## Workflow record: minimum direct gap of Sc3AlInN5 (Imm2) controlled by biaxial strain in the (001) plane

The aim was to find the biaxial strain in the (001) plane at which the minimum direct gap of Sc3AlInN5 (Imm2) reached 1.129 eV, within 0.020 eV. Calculations with PBE in VASP were used to answer this. The set of settings at which runs could be made was restricted to -1.5, -0.75, 0, +0.75 and +1.5 %.

A first calculation was made at +1.5 %. The result was 1.315 eV.

A value that was too high came from the first run, which had used the setting at the end of the range. The search therefore continued with 0 % on the only side left, and this run gave 1.176 eV.

Following a straight line through the last two points, the target was expected at about -0.51 %. The next run, at -0.75 %, gave 1.099 eV.

Between the neighbouring settings -0.75 % and 0 % the result crossed the target of 1.129 eV, but neither setting gave a value within the tolerance, so no setting was found. The closest was -0.75 % at 1.099 eV. On a straight line between the two results, the target was reached at about -0.46 %.